For Mg3Br4F2 (I4/mmm), the volume per atom is to be brought to 26.24 Å³, within 0.08 Å³, by choice of biaxial strain in the (001) plane. Each run is a calculation with PBEsol in Quantum ESPRESSO 7.5. The calculations are restricted to the settings -1.2, 0, +1.2 and +2.4 %.

A first calculation at 0 % returns 25.08 Å³. The current result is too low. It is known that stretching a crystal usually gives it more volume. The search therefore moves to +2.4 %, which yields 26.20 Å³. With 26.20 Å³ at +2.4 %, the condition is fulfilled after two runs.